## Selecting one of the crystals that contain selenium by its bulk modulus

Calculations with r2SCAN+rVV10 in the unnamed plane-wave code were made one candidate at a time to find which of 9 crystals that contain selenium had a bulk modulus of 73.76 GPa, with a tolerance of 1.00 GPa. Earlier calculations had already given the volume per atom for every candidate. These values are collected below.

\begin{tabular}{lr}
\hline
candidate & volume per atom (Å³) \\
\hline
VMnSn2Se8 (P-1) & 23.502 \\
PbSe (C2/m) & 31.766 \\
GaCuSe2 (P-4m2) & 21.500 \\
InCuSe2 (I-42d) & 24.202 \\
Zn2TeSe (P3m1) & 25.259 \\
InSe (P6\_3/mmc) & 29.571 \\
Bi5AsTe3Se3 (P3m1) & 31.012 \\
Ga2SeS (P-3m1) & 23.056 \\
Al4Se3S (P3m1) & 24.211 \\
\hline
\end{tabular}

In choosing among the candidates, use was made of earlier results for crystals that contain selenium: those with a larger volume per atom had mostly shown a lower bulk modulus.

1. The first candidate was InSe, whose bulk modulus came out at 27.88 GPa.
2. The result fell short of the target, and a candidate with a smaller volume per atom was chosen, GaCuSe2 at 21.500 Å³. This gave 73.63 GPa.

With this, the crystal in question had been found, and the search concluded.